We want the biaxial strain in its plane at which GaInS2 (single layer) has a minimum direct gap of 2.261 eV, within 0.020 eV. The calculations for this are done with PBEsol in GPAW 26.7.0. For this question, the runs are limited to -1, -0.5, 0, +0.5 and +1 %. Other settings cannot be computed here.

At 0 %, the first calculation gives 2.165 eV. We are below the target, and one run is not enough to know the direction. So the next run is at −1 %, and it gives 2.313 eV. Following a straight line through the last two runs, the target should be at about −0.65 %. So we try −0.5 %, the nearest available setting, and get 2.273 eV. That is close enough to the target of 2.261 eV, so the search stops here after three runs.